Here are 9 crystals that contain aluminium. We want one whose mean nearest-neighbour distance comes to 2.00 Å, within 0.02 Å. Candidates are calculated one after another with r2SCAN+D3(BJ)-ATM in the unnamed plane-wave code. The mean atomic mass of each candidate is known in advance, as the table shows:

```
candidate          mean atomic mass (u)
Al2GaIn2N5 (R3m)                   42.3
LiAlTe2 (Amm2)                     72.3
Al2InAsP2 (P3m1)                   50.9
Zr2HfAlN (Cmcm)                    80.4
GaAlAs2 (P-4m2)                    61.6
LaYAl2O6 (P4/mmm)                  37.8
AlGaIn4N6 (Cm)                     53.3
AlCu7 (Fm-3m)                      59.0
Y3AlO6 (R3)                        39.0
```

Among crystals that contain aluminium, a higher mean atomic mass usually goes with a larger mean nearest-neighbour distance. The search uses this as a guide.

We start with AlCu7. The calculation gives 2.54 Å. The result is too high. The next pick is LaYAl2O6, with a lower mean atomic mass of 37.8 u. It returns 2.01 Å. This crystal is the one the search was looking for.